## Finding a crystal with a chosen ionisation energy among films that contain phosphorus

Which of 13 films that contain phosphorus has an ionisation energy of 5.351 eV, within 0.030 eV? We calculate the ionisation energy with LDA in GPAW, one candidate at a time. The structures used here come from an earlier relaxation with r2SCAN. The table below gives the band gap for each candidate, taken from earlier calculations.

| candidate | crystal structure | film | band gap (eV) |
|---|---|---|---|
| GaInP2(11-20) | R3m | 6.0 Å | 0.53 |
| Al2GaAs2P(010) | Imm2 | 17.8 Å | 0.96 |
| AlP(11-20) | wurtzite | 9.7 Å | 1.88 |
| AlB3P2N2(010) | Cm | 7.6 Å | 0.75 |
| Ba2TlPCl2(11-20) | P-6m2 | 8.9 Å | 0.41 |
| Al2Ga2AsP3(010) | Cm | 9.8 Å | 0.91 |
| AlGaInP3(010) | Cm | 7.9 Å | 1.32 |
| Al2AsP(11-20) | R3m | 7.9 Å | 1.24 |
| OsP2(010) | Pnnm | 17.7 Å | 0.59 |
| GaAlP2(11-20) | P3m1 | 9.6 Å | 1.64 |
| BP(10-10) | wurtzite | 8.3 Å | 0.66 |
| Ga4InP5(010) | Cm | 5.8 Å | 0.45 |
| Al3Ga2P5(010) | Cm | 7.7 Å | 1.29 |

Among films that contain phosphorus, a larger band gap usually goes with a higher ionisation energy, according to earlier results. This helps us decide which candidate to try next.

The first candidate is Al3Ga2P5(010), and its ionisation energy comes out at 5.782 eV.

The result is above the target. We therefore move to a smaller band gap and try Al2GaAs2P(010) (0.96 eV), which gives 5.431 eV.

A linear estimate from the last two results suggests a band gap of roughly 0.88 eV. Al2Ga2AsP3(010), with 0.91 eV, is the nearest candidate left, and its result is 5.599 eV.

With Al2Ga2AsP3(010) we ended up further from the target, contrary to the rule of thumb. Clearly band gap does not decide everything, and we continue. We are too high, which points to a crystal with a smaller band gap. With 0.66 eV, BP(10-10) fits, and it gives 5.343 eV.

This is the crystal we were looking for.